The band gap is calculated with r2SCAN in the unnamed code for one candidate at a time, until one of 12 films that contain lead gives 1.6 eV within 0.1 eV.

Earlier calculations give the following values of mean nearest-neighbour distance for the candidates.

```
candidate,crystal structure,film,mean nearest-neighbour distance (Å)
PbSe2(100),I4/mcm,12.8 Å,2.621
CuPbAsO4(001),P-1,15.0 Å,1.819
NaPb3(111),Cu3Au type,14.0 Å,3.366
PbTe(11-20),NiAs type,11.2 Å,3.161
Pb3O4(100),Pbam,10.2 Å,2.216
RhPb(10-10),P6/mmm,16.4 Å,2.748
WPbO4(001),I4_1/a,9.0 Å,1.913
K2Ge2Pb2O7(10-10),P-3,10.0 Å,1.955
YScPb(100),I4/mmm,6.7 Å,3.128
Pb5Te3Se2(11-20),R-3m,8.9 Å,2.962
Sr3Ge2PbCl12(11-20),–,"8 Å, Ge at the surface",2.828
Th2In3Pb3(111),–,"11 Å, In at the surface",3.295
```

Earlier results for films that contain lead show that those with a larger mean nearest-neighbour distance mostly have a smaller band gap. This is used to guide the choice of candidates.

The search starts with NaPb3(111), for which 0.0 eV is obtained. Since the value is too low, RhPb(10-10) is calculated next for its smaller mean nearest-neighbour distance of 2.748 Å. The result is 0.0 eV. The result is too low. Pb3O4(100), whose mean nearest-neighbour distance is smaller at 2.216 Å, follows and gives 1.7 eV. This crystal is therefore the one that was sought, and the search ends.